## The pressure at which Zr2TiO6 (Immm) has the wanted lattice parameter c

Goal: find the pressure at which Zr2TiO6 (Immm) has a lattice parameter c of 10.628 Å (±0.004 Å). All runs used rigid-ion Morse in LAMMPS 22 Jul 2025. Runs are only available at 0, 1.5, 3 and 6 GPa.

The first run, at 0 GPa, gives 10.666 Å. Pressure usually shortens the lattice parameters. With the current value too high, that points to 1.5 GPa, and the run there gives 10.646 Å. A linear estimate from the last two runs points to about 2.9 GPa, so I ran the nearest setting, 3 GPa: 10.627 Å. That is within the tolerance, so the search stops here.